Task: find which of 13 crystals of three elements has a mean nearest-neighbour distance of 2.0738 Å, within 0.0200 Å. The mean nearest-neighbour distance is calculated for one candidate at a time with vdW-DF-C09 in SIESTA 5.4.2. Candidates and their known mean atomic masses:

```
candidate,mean atomic mass (u)
Ge2SeS3 (P3m1),53.4
Ti3CrN4 (Pm-3m),31.5
In3Pd8Bi (P-6m2),117.1
NbPCl (P-6m2),53.1
CdSnO2 (P4mm),65.8
AlB3P4 (P-43m),22.9
NbWO4 (I-4m2),56.8
Zr5C2N3 (R-3m),52.2
MgHgSe2 (R3m),95.7
HgPb2S3 (Immm),118.5
Ta5MoN6 (P-6m2),90.4
Ga2SeS (P-6m2),62.6
Hg2SeS (P3m1),128.1
```

Among crystals of three elements, a higher mean atomic mass has mostly gone with a larger mean nearest-neighbour distance in earlier results, and the search uses this to choose the next candidate.

1. Starting with NbPCl, the calculated mean nearest-neighbour distance is 2.5078 Å.
2. This is too high, so a crystal with a lower mean atomic mass is next: AlB3P4, with 22.9 u. It gives 2.0703 Å.

The value agrees with 2.0738 Å within tolerance, which identifies this crystal as the one being searched for.